We searched for the strain along [001] under uniaxial stress that gave GaSb (zinc blende) a volume per atom of 28.61 Å³, within 0.02 Å³. The calculations used r2SCAN+rVV10 in VASP. We could run the calculations at 0, +1, +2 and +3 % and at no other settings.

A first run at 0 % came out at 28.51 Å³.
We had a value that was too low. The physics was clear: stretching a crystal usually gives it more volume. So +1 % came next. Its result was 28.61 Å³.
The target was 28.61 Å³, and this result fell within the tolerance. The search ended.